Which of the crystals of two elements has the wanted minimum direct gap

The question is which of 12 crystals of two elements reaches a minimum direct gap of 4.2 eV, to within 0.2 eV. Each candidate is calculated separately with r2SCAN, using the unnamed code.

The following table gives the volume per atom of the candidates, taken from earlier calculations.

| candidate | structure | volume per atom (Å³) |
|---|---|---|
| BeS | zinc blende | 14.4 |
| LaAs | rock salt | 29.8 |
| ZnBr2 | fluorite | 25.0 |
| SiC | zinc blende | 10.3 |
| La2O3 | P-3m1 | 16.4 |
| RuSi | P2_13 | 13.0 |
| SiGe | wurtzite | 21.3 |
| PbS | P6_3/mmc | 32.4 |
| GaSb | zinc blende | 28.8 |
| ZnF2 | anatase | 12.8 |
| HfO2 | fluorite | 10.8 |
| SiS2 | I-42d | 22.4 |

For crystals of two elements, earlier results give a useful rule: when the volume per atom is larger, the minimum direct gap is mostly smaller. The choice below follows this rule.

Candidate 1 is BeS, with a calculated minimum direct gap of 6.2 eV. To lower the result, we choose a larger volume per atom. The candidate SiGe (21.3 Å³) gives 0.8 eV. From the last two results, a straight line points to a volume per atom near 17.0 Å³. La2O3 is nearest among those left, with 16.4 Å³, and gives 4.3 eV. This crystal meets the target of 4.2 eV within the tolerance. The search ends here, after three runs.